Searching crystals that contain selenium for a chosen minimum direct gap

Among 12 crystals that contain selenium, which one has a minimum direct gap of 0.62 eV (within 0.04 eV)? We compute candidates singly with r2SCAN+rVV10 in VASP. The structures come from a prior relaxation with PBE+D3(BJ).

We start from the known mean atomic mass of all candidates:

```
candidate	mean atomic mass (u)
Bi2Sb2Te3Se3 (Pm)	128
Ga2TeSe (P3m1)	87
PtSnSe3S (Pm)	97
Mo2Se3S (C2/m)	77
GeSn3SeS7 (P3m1)	61
GeSnSe2S2 (Pm)	69
W3MoSe8 (Pmm2)	107
GeSn2Se6 (C2/m)	87
Bi2Sb2TeSe4S (Pm)	114
Ga3Se2S (Cm)	67
GeSe2 (P4_2/nmc)	77
ZrSnSe3S (P3m1)	80
```

Earlier results for crystals that contain selenium show that those with a higher mean atomic mass mostly have a smaller minimum direct gap. We use this to guide the choice.

The search begins with PtSnSe3S and obtains 0.33 eV. The result falls short of the target. Next comes ZrSnSe3S, whose mean atomic mass is lower at 80 u, and it yields 1.18 eV. We need a higher mean atomic mass and take Ga2TeSe, with 87 u. It returns 0.62 eV. With this the target 0.62 eV is reached, and this crystal is our answer. The search uses three runs.